At which pressure does the mean nearest-neighbour distance of Co3RuSi8 (C2/m) reach 2.250 Å, give or take 0.004 Å? Calculations with PBE in VASP can answer that. The choice is limited to the settings that can actually be calculated, namely 0, 5, 10 and 20 GPa.

A first calculation at 0 GPa yields 2.326 Å. The value so far is too high. Since pressure usually brings the atoms closer together, the next setting to try is 10 GPa, which gives 2.285 Å.

Drawing a straight line through the last two results puts the target near 18.5 GPa. We take 20 GPa, the closest setting on offer, and get 2.252 Å. This meets the target of 2.250 Å within the tolerance, so no further runs are needed. In all, the search took three runs.